The question is which biaxial strain in the (0001) plane gives AlIn2B5N8 (P3m1) a strain normal to the plane of 1.2 %, within 0.2 %. It was answered by calculations with MACE-MPA-0 in MACE 0.3.16. Calculations are available only at the following settings: -2, -1, +1 and +2 %.

At +2 %, the starting point, the result is -1.6 %. The value so far is too low. Since a crystal that is stretched in a plane usually gets thinner across it, the next setting to try is +1 %, which gives -0.9 %. A straight line through the last two runs reaches the target at about -2.0 %. The nearest available setting is -2 %, which gives 2.4 %. A straight-line estimate through the last two runs lands at about -0.9 %. Since -1 % is the nearest available setting, that was run next, giving 1.1 %. This is within the tolerance of the target, so the search stops here after four runs.